Which of the crystals of space group Amm2 has the wanted maximum zone-centre phonon frequency without LO shift

Which of these 13 crystals of space group Amm2 has a maximum zone-centre phonon frequency without LO shift of 634.16 cm⁻¹, within 20.00 cm⁻¹? To find out, we calculate the maximum zone-centre phonon frequency without LO shift candidate by candidate, with SevenNet-l3i5 in SevenNet. Earlier calculations provide the mean nearest-neighbour distance of every candidate, which we collect here.

| candidate | mean nearest-neighbour distance (Å) |
|---|---|
| ZrTa3Si8 | 2.552 |
| Co3Cu3Sn2 | 2.572 |
| GeSnO3 | 1.981 |
| CoNi2B3 | 1.946 |
| Ni3Ir2RuSi3 | 2.335 |
| ZrSn2Pb3O9 | 2.134 |
| Hf2SnPbO6 | 2.092 |
| Cr3Fe3Ge2 | 2.452 |
| Cu5AgPb2 | 2.642 |
| Nb7WCN5 | 2.180 |
| CoNiB2 | 1.954 |
| Ga4Sb3As | 2.580 |
| KNa2Se3 | 2.816 |

To choose among the candidates, we use a trend seen in earlier results for crystals of space group Amm2: those with a larger mean nearest-neighbour distance mostly show a lower maximum zone-centre phonon frequency without LO shift. The calculation for Cr3Fe3Ge2 comes first and gives 294.58 cm⁻¹. We are below the target, and a crystal with a smaller mean nearest-neighbour distance comes next: GeSnO3, at 1.981 Å. Its result is 631.43 cm⁻¹. The result lies within the tolerance, which makes this the crystal sought. No further candidates need to be checked.